The question addressed was at what biaxial strain in the (0001) plane the minimum direct gap of Ga3As2P (P3m1) would be 0.410 eV, with a tolerance of 0.010 eV. It was answered by a series of PBE calculations in SIESTA 5.4.2. Only the settings -1.5, -0.75, 0, +0.75 and +1.5 % were accessible to the calculations.

The search began at 0 %, where the result was 0.595 eV. The value was above the target. To establish the direction of change, a second run was made at +0.75 %, and it gave 0.527 eV.

A linear estimate from the last two runs placed the target near +2.04 %. The run was made at the closest available setting, +1.5 %, and gave 0.416 eV. The value was within the tolerance, so the search concluded after three runs.